## Adjusting the thickness of a hydrogen-capped film with (001) faces to reach a target minimum direct gap in Si (diamond)

For Si (diamond), we want to find the thickness of a hydrogen-capped film with (001) faces at which the minimum direct gap comes to 0.70 eV, within 0.05 eV. We answer this with calculations using LDA in VASP. The atomic positions and cell shapes come from an earlier relaxation with PBEsol. It helps to know from the start that runs are possible only at 5.4, 10.9, 16.3 and 21.8 Å and at no setting in between.

Our first calculation is at 16.3 Å, and the result is 0.81 eV. The result is higher than we want, but one run cannot tell us the direction to take. We therefore make a second run at 5.4 Å, which gives 1.89 eV. The result moved away from the target, so we reverse the direction and run at 21.8 Å. It gives 0.69 eV. We have reached 0.70 eV within the tolerance, and the search ends here.